## Matching a set net spin moment per atom within a group of crystals that contain lead

We look among 8 crystals that contain lead for a net spin moment per atom of 1.893 μB within 0.040 μB, calculating one candidate after another with MS2 in VASP. All structures had been relaxed with PBEsol first.

From earlier calculations, the candidates have the following densities of states near the Fermi level.

| candidate | DOS within 0.2 eV of the Fermi level (states/eV per atom) |
|---|---|
| TiVCu3Pb3 (P4mm) | 0.608 |
| MnCoPb (half-Heusler) | 1.143 |
| LuFe2Pb2 (I4/mmm) | 0.664 |
| ZrRuPb2O6 (Amm2) | 0.204 |
| Co3Pb2 (R-3m) | 0.430 |
| Fe3Pb2 (R-3m) | 0.421 |
| LaFe2Pb2 (I4/mmm) | 0.615 |
| MnGa2PbO6 (P-6m2) | 0.106 |

Earlier results for crystals that contain lead show that those with a higher density of states near the Fermi level mostly have a larger net spin moment per atom. This guides the choice.

The first candidate is Co3Pb2, with a net spin moment per atom of 0.907 μB.

Below the target, so a higher density of states near the Fermi level is needed: MnCoPb, at 1.143 states/eV per atom, gives 1.915 μB.

This crystal is therefore the answer, found after two runs.